Target: a lattice parameter a of 6.9929 Å for GaInTeSe (P2/m), within 0.0090 Å. To get there, the pressure is changed and each run is calculated in VASP 6.6.1 with r2SCAN. Calculations are limited to 0, 1, 2 and 3 GPa.

The first setting tried is 0 GPa, which gives 7.1719 Å. Pressure usually shortens the lattice parameters. With the value too high, that points to 1 GPa as the next setting. Result: 7.1012 Å.

The last two runs, joined by a straight line, put the target near 2.5 GPa. Next is 3 GPa, the nearest available, with 6.9959 Å. Target reached, and the search ends after three runs.